Target: minimum direct gap of 1.83 eV, tolerance 0.20 eV. Candidates: 10 crystals of two elements. Method: vdW-DF-C09. Program: SIESTA. Calculations are made one candidate at a time. Prior to these calculations, all structures were relaxed with PBE.

Known values of mean atomic mass for all candidates:

```
candidate	mean atomic mass (u)
Nb3N5 (Cmcm)	43.59
In2O3 (R-3c)	55.53
AlAs (zinc blende)	50.95
Ga2O3 (R-3c)	37.49
SiC (R3m)	20.05
SiO2 (P3_221)	20.03
SiC (wurtzite)	20.05
SiC (zinc blende)	20.05
Cu2O (Pn-3m)	47.70
SiO2 (C222_1)	20.03
```

The choice is guided by earlier results for crystals of two elements: in these, the minimum direct gap is mostly smaller where the mean atomic mass is higher. For SiO2 (P3_221), the first crystal calculated, the minimum direct gap comes out as 5.92 eV. Above target. Selecting a higher mean atomic mass: AlAs, mean atomic mass 50.95 u, result 1.91 eV. This is the crystal that was looked for. No further candidates are examined.